A target minimum direct gap for BaZr2PbO6 (Pmm2) and the strain along [100] under uniaxial stress that yields it

We vary the strain along [100] under uniaxial stress for BaZr2PbO6 (Pmm2). The goal is a minimum direct gap of 3.73 eV, within 0.01 eV. The calculations use PBE in VASP. The runs are limited to -3.6, -2.4, -1.2 and 0 %.

The first setting tried is 0 %. It yields 3.55 eV.

The first run was made at an extreme setting. Its result was too low. That leaves only the settings on one side. The next choice is −2.4 %, which gives 3.68 eV.

The last two runs give a linear estimate of about −3.3 %. The nearest available setting is −3.6 %. There we get 3.73 eV.

This result matches 3.73 eV within the tolerance. So the search is complete.